Question: at which biaxial strain in the (11-20) plane does the mean nearest-neighbour distance of Al2PN (R3m) reach 1.9950 Å, within 0.0010 Å? Calculations with LDA in CP2K 2026.2 answer it. Calculations can be done at -1, 0, +1 and +2 % and at no other settings.

The search starts at 0 %, which gives 2.0088 Å.

The value so far is too high. Since stretching a crystal usually moves its atoms apart, the next run uses -1 %, which gives 1.9954 Å. This meets the target of 1.9950 Å within tolerance, and no further runs are needed.